At which pressure does the lattice parameter a of NiPtSi (P6_3/mmc) come to 3.9335 Å, to within 0.0020 Å? This is answered here by PBEsol calculations using Quantum ESPRESSO. Only the settings 0, 2.5, 5, 7.5 and 10 GPa can be used for runs.

The first run, at 7.5 GPa, gives 3.9426 Å.

Because pressure usually shortens the lattice parameters, a value that is too high indicates on which side the search should continue. Accordingly, 10 GPa is tried next, and 3.9327 Å is obtained.

The tolerance is met, and no further runs are needed. In all, two runs were made.